Picking out one of the crystals that contain tantalum with a given elastic constant C44

Here there are 11 crystals that contain tantalum, and the goal is the one whose elastic constant C44 comes to 108 GPa, within 4 GPa. Each candidate is calculated separately with SevenNet-0, using SevenNet.

Here is the volume per atom for each candidate, taken from earlier calculations:

```
candidate            volume per atom (Å³)
TaInO2 (P-6m2)                       15.1
Ba2TiTaO6 (P4/mmm)                   13.7
Cs2LuTa2O8 (P4/mmm)                  17.7
Ta3WMo2 (P4/mmm)                     17.0
TaNb5N6 (P-6m2)                      10.9
TaPb2BiO6 (R-3)                      15.6
TaNbN (P4/nmm)                       13.4
Ti2TaCo8W (R3m)                      12.3
TaNbCo2 (P4/mmm)                     14.7
TaNb2Co8Mo (P3m1)                    12.6
Hf2TaC3 (I4/mmm)                     12.0
```

Earlier results for crystals that contain tantalum show that a larger volume per atom mostly goes with a lower elastic constant C44, and we use that to pick the next candidate.

We start with TaNbCo2, and its elastic constant C44 comes out as 15 GPa.

We're below the target, so we pick TaNb5N6, whose volume per atom of 10.9 Å³ is smaller. That gives 139 GPa.

The linear estimate from the last two results is a volume per atom of about 11.8 Å³. Of those left, Hf2TaC3 is nearest, with 12.0 Å³, and it comes out at 109 GPa.

So the search stops here, since this crystal is the one we were after, found after three runs.